To locate the biaxial strain in the (0001) plane at which Ga3InSe2S2 (P3m1) attains a mean nearest-neighbour distance of 2.4487 Å within 0.0010 Å, we performed PBE+D3(BJ) calculations in GPAW at several settings. Within the present set of calculations, the setting can take only the values -2.25, -1.5, -0.75 and 0 %, and values in between are not accessible.

Starting at 0 %, we obtain 2.4613 Å. As the current result is too high and stretching a crystal usually moves its atoms apart, the search continues on the side this indicates, with −1.5 %. That run gives 2.4484 Å. With this value inside the tolerance, the search is complete after two runs. Interpolation between the results places the exact value of 2.4487 Å at about −1.465 %.